This section describes a search: at which biaxial strain in the (0001) plane does the band gap of SiO2 (P3_121) come to 7.686 eV, within 0.010 eV? The calculations were done with HSE06+D4, using the unnamed plane-wave code. All structures used here were first relaxed with LDA. Only the settings 0, +1.2, +2.4 and +3.6 % can be computed, and the search is restricted to these values.

The first run, at +3.6 %, gives 7.611 eV. Since the first run, at the very edge of the range, fell short of the target, the search could only move one way. The run at +1.2 % followed and returned 7.768 eV. A straight line through the last two runs reaches the target at about +2.5 %. The nearest available setting is +2.4 %, which gives 7.690 eV. This is within the tolerance, so the search ends here.